The question is which of 13 crystals that contain indium has a minimum direct gap of 0.53 eV, within 0.05 eV. To answer it, the minimum direct gap is calculated with LDA in CP2K 2026.2, one candidate after the other. The crystal structures had been relaxed with r2SCAN before these calculations. Each candidate is listed here with its mean atomic mass, which needs no new calculation.

```
candidate	mean atomic mass (u)
AlIn5N6 (R3)	57.1
Al2Ga2InP5 (Imm2)	46.3
Al2Ga2InAs5 (Imm2)	68.3
Al2InP3 (Imm2)	43.6
Al2GaInN4 (P-6m2)	36.8
Y2Sc2Ga2InN7 (Imm2)	44.3
Sc4AlIn3N8 (Pm)	41.5
YSc2In2N5 (R3m)	47.8
Al5InSb6 (P3m1)	81.7
Ga2InP3 (Cmc2_1)	57.9
AlIn7N8 (Cm)	58.9
ScInN2 (Cm)	46.9
AlGa2In2N5 (I-4m2)	46.6
```

Earlier results indicate that, for crystals that contain indium, the minimum direct gap is mostly smaller where the mean atomic mass is higher. The choice of candidates follows this pattern.

The search begins with Al2InP3. Its minimum direct gap is 1.56 eV. The result lies above the target. The next candidate therefore has a higher mean atomic mass: Al2Ga2InAs5, at 68.3 u, which gives 0.51 eV. This crystal is the one that was looked for, and the search ends here.